## Searching over the biaxial strain in the (001) plane for a target minimum direct gap in Ge2N2O (Cmc2_1)

The task is to find the biaxial strain in the (001) plane at which Ge2N2O (Cmc2_1) has a minimum direct gap of 2.67 eV, allowing a deviation of 0.02 eV. To do so, we perform calculations with PBEsol in VASP. The available settings are limited to -1.6, -0.8, 0, +0.8 and +1.6 %, and the answer must be sought among these.

We begin at 0 % and obtain 2.93 eV. The value is above the target, but one run alone does not show which way to move. A second run at +1.6 % yields 2.67 eV. The value agrees with the target of 2.67 eV within the tolerance, which concludes the search after two runs.